### Adjusting strain along [001] under uniaxial stress to set the minimum direct gap of AlInP2 (P-4m2)

The question is at which strain along [001] under uniaxial stress the minimum direct gap of AlInP2 (P-4m2) equals 1.646 eV, to within 0.007 eV. It is answered by rev-vdW-DF2 calculations carried out in Quantum ESPRESSO. Structural relaxation was performed separately, with PBEsol. Runs are available only at the following settings: 0, +1, +2 and +3 %.

Starting at 0 %, the result is 1.692 eV. Run 1 was made at an extreme setting, and its result was too high. The search therefore continues on one side only, with +2 %. Result: 1.603 eV. Assuming a linear dependence between the last two runs gives +1.0 %. The closest setting available, +1 %, yields 1.648 eV. This value lies within the tolerance around the target of 1.646 eV, so the search stops here.